For Al (P6_3/mmc), I look for the biaxial strain in the (0001) plane at which the density comes to 2.646 g/cm³, within 0.004 g/cm³, using PET-OMat-S in UPET. Keep in mind that the setup allows 0, +1, +2 and +3 % and nothing else.

My first run is at +1 %. It gives 2.698 g/cm³.
At this point the result is too high, and stretching a crystal usually lowers its density. That points to +3 %, and the run there gives 2.644 g/cm³.
That result is close enough to 2.646 g/cm³, and the search ends after two runs.